**Which biaxial strain in the (001) plane gives LiScCoH5 (P4/nmm) the wanted in-plane stress**

The aim was to find the biaxial strain in the (001) plane at which the in-plane stress of LiScCoH5 (P4/nmm) reached -4.681 GPa, within 0.400 GPa. Calculations with PBE in VASP 6.6.1 were used. Runs were possible only at -3, -1.5, +1.5 and +3 %.

The search started at +3 %, which gave 3.825 GPa. The value so far was too high. Since more stretching needs more tensile stress, the next run used +1.5 %, which gave 2.023 GPa. The last two results, joined by a straight line, pointed to about -4.1 %. The nearest setting was -3 %, which gave -4.738 GPa. That met the target of -4.681 GPa within the tolerance, which closed the search.